The question here is which biaxial strain in the (001) plane brings the mean nearest-neighbour distance of Si2GeC (Pmn2_1) to 2.0247 Å within 0.0008 Å, and we address it with PET-MAD-S 1.6 in UPET. Because the runs could be performed only at -0.75, 0, +0.75 and +1.5 %, the search for the wanted value is restricted to these settings.

We begin at 0 %, which yields 2.0193 Å. The value so far was too low. Because stretching a crystal usually moves its atoms apart, the next run used +1.5 %, which gave 2.0270 Å.

A straight line through the last two runs reaches the target at about +1.05 %. The nearest available setting is +0.75 %, which gives 2.0232 Å. The target of 2.0247 Å falls between the results for +0.75 % and +1.5 %, and since no setting lies between these two, the search stops here without success. Of the pair, +0.75 % comes closest, at 2.0232 Å. A linear estimate between the two gives about +1.05 %.